Question: at which share of Ga replaced by Al does the lattice parameter a of InGaZnO4 (R3m) reach 3.32 Å, within 0.01 Å? Calculations with PBEsol in VASP answer it. We can run at 0, 33.3, 66.7 and 100 % only.

Starting at 66.7 % gives 3.28 Å. This is below the target. With a single run the direction is unclear, so 100 % is tried next: 3.26 Å. The linear estimate from the last two runs is about 0 %, so the next run is at 0 %, the nearest setting: 3.32 Å. This meets the target of 3.32 Å within tolerance, and no further runs are needed.